This section follows a search for the pressure that brings the maximum zone-centre phonon frequency without LO shift of ZnCdTe2 (P3m1) to 192.0 cm⁻¹, with a tolerance of 2.0 cm⁻¹, based on PBEsol runs in GPAW. Runs are available at 0, 1.5, 3 and 6 GPa and at no other settings, which means the setting in question can only be one of these.

Starting at 0 GPa, the calculation gives 175.9 cm⁻¹.

With the first run placed at an extreme setting and its result too low, the remaining choices all lay on one side of it. The search therefore continued with 1.5 GPa, and the result there was 184.8 cm⁻¹.

A linear estimate from the last two results places the target near 2.7 GPa. The closest setting available is 3 GPa, where the value is 193.0 cm⁻¹.

That is close enough to 192.0 cm⁻¹ to fall within the tolerance, and no further runs were needed.